### Selecting from crystals with the zinc-blende structure that contain nitrogen by maximum zone-centre phonon frequency without LO shift

Among 13 crystals with the zinc-blende structure that contain nitrogen, we seek one whose maximum zone-centre phonon frequency without LO shift is 642.3 cm⁻¹, to within 10.0 cm⁻¹. Runs in VASP with r2SCAN give the maximum zone-centre phonon frequency without LO shift candidate by candidate.

The volume per atom of each candidate is known from earlier calculations and appears below.

```
candidate  volume per atom (Å³)
TaN                        13.3
MnN                         9.5
CoN                         9.4
InN                        15.7
NiN                         9.8
ZrN                        15.3
GaN                        11.4
NbN                        13.4
TiN                        12.0
AlN                        10.4
VN                         10.7
BN                          5.9
FeN                         9.3
```

For crystals with the zinc-blende structure that contain nitrogen, earlier results link a larger volume per atom to a lower maximum zone-centre phonon frequency without LO shift in most cases. The search uses this to pick candidates.

The first calculation treats MnN and yields 548.9 cm⁻¹. Since the value is too low, we choose FeN, whose volume per atom is smaller at 9.3 Å³. Its result is 659.3 cm⁻¹. Since the value is too high, we choose CoN, whose volume per atom is larger at 9.4 Å³. Its result is 648.0 cm⁻¹. The value falls within the tolerance, which makes this the crystal the search looks for.